# Finding the right density among crystals with the half-Heusler structure that contain antimony

To find which of 11 crystals with the half-Heusler structure that contain antimony reached a density of 12.2 g/cm³, within 0.1 g/cm³, candidates were calculated singly with PBEsol in VASP 6.6.1.

The table gives the mean atomic mass of each candidate, known in advance.

| candidate | mean atomic mass (u) |
|---|---|
| GdNiSb | 112.57 |
| TiFeSb | 75.16 |
| ErNiSb | 115.90 |
| CdCuSb | 99.24 |
| LuPtSb | 163.94 |
| FeNiSb | 78.77 |
| LuNiSb | 118.47 |
| DyNiSb | 114.32 |
| LaNiSb | 106.45 |
| VNiSb | 77.13 |
| MgPdSb | 84.16 |

Among crystals with the half-Heusler structure that contain antimony, a higher mean atomic mass had mostly gone together with a higher density in earlier results. The search made use of this. First came MgPdSb, and its density turned out to be 6.8 g/cm³. With the result too low, the next pick was LuPtSb, whose mean atomic mass was higher at 163.94 u. It gave 12.2 g/cm³. This crystal met the target, and the search ended there.